Which of 14 crystals of space group R32 has a band gap of 2.528 eV, within 0.200 eV? The band gap is calculated for one candidate at a time with rSCAN in VASP. The structures were not relaxed with the method used here. They were relaxed with PBEsol first.

The candidates and their known mean atomic mass are as follows:

| candidate | mean atomic mass (u) |
|---|---|
| ZrPbBi2O6 | 81.2 |
| ScAlO3 | 24.0 |
| Co2NiRh3 | 80.9 |
| TaNb2N3 | 68.1 |
| Al3GaO6 | 24.7 |
| ScGaO3 | 32.5 |
| KBe2BO3F2 | 17.1 |
| Sc2ZrPbO6 | 48.4 |
| La2ZrPbO6 | 67.2 |
| YAlO3 | 32.8 |
| ZrAl2PbO6 | 44.8 |
| TaW2N3 | 98.4 |
| Y2ZrPbO6 | 57.2 |
| AlInO3 | 38.0 |

The candidates are crystals of space group R32. In earlier results for such crystals, a higher mean atomic mass mostly went with a smaller band gap. This rule guides the search.

The first calculation, for Al3GaO6, gives 5.584 eV.

Since this exceeds the target, the search moves to a higher mean atomic mass. La2ZrPbO6 has 67.2 u and gives 2.038 eV.

Joining the last two results with a straight line gives a target mean atomic mass of about 61.3 u. Next is Y2ZrPbO6, the closest left at 57.2 u. It gives 2.274 eV.

A straight line through the last two results reaches the target at a mean atomic mass near 46.4 u. The closest candidate still left is ZrAl2PbO6 (44.8 u), which gives 2.423 eV.

This crystal is the one sought. No further candidates need checking.